Screening crystals of space group R3 for a given value of longitudinal speed of sound

The longitudinal speed of sound of 8 crystals of space group R3 is calculated one by one with SevenNet-l3i5 in SevenNet until one comes within 0.200 km/s of 5.274 km/s.

For each candidate, the mean nearest-neighbour distance is already known from earlier calculations and is given below.

```
candidate  mean nearest-neighbour distance (Å)
Al3GaO6                                 1.8866
PbSb2O6                                 2.0772
Ti2FeNiO6                               1.9201
Sc2GaInO6                               2.0432
Mg3Al2S6                                2.3122
GeSb2O6                                 1.9947
SnSb2O6                                 2.0595
MgZnSi2O6                               1.8316
```

Since earlier results for crystals of space group R3 show that those with a larger mean nearest-neighbour distance mostly have a lower longitudinal speed of sound, the mean nearest-neighbour distance of each candidate offered a guide to where its longitudinal speed of sound would lie. For the first candidate, Al3GaO6, the calculated longitudinal speed of sound is 9.207 km/s. The result lies above the target. The next candidate therefore has a larger mean nearest-neighbour distance: PbSb2O6, at 2.0772 Å, which gives 2.994 km/s. According to a straight line through the last two results, a mean nearest-neighbour distance of about 2.0073 Å should meet the target. The closest of the remaining crystals is GeSb2O6, with 1.9947 Å, which gives 4.323 km/s. The last two results, joined by a straight line, point to a mean nearest-neighbour distance of about 1.9357 Å. Running Ti2FeNiO6 (1.9201 Å), the nearest remaining, gives 6.806 km/s. For reference, the mean nearest-neighbour distance sought lies in the interval from 1.9201 Å to 1.9947 Å, as follows from the results so far and the rule used to choose candidates. The untried candidates all lie outside this interval. The search therefore closes without a match, and the closest computed value is 4.323 km/s, for GeSb2O6.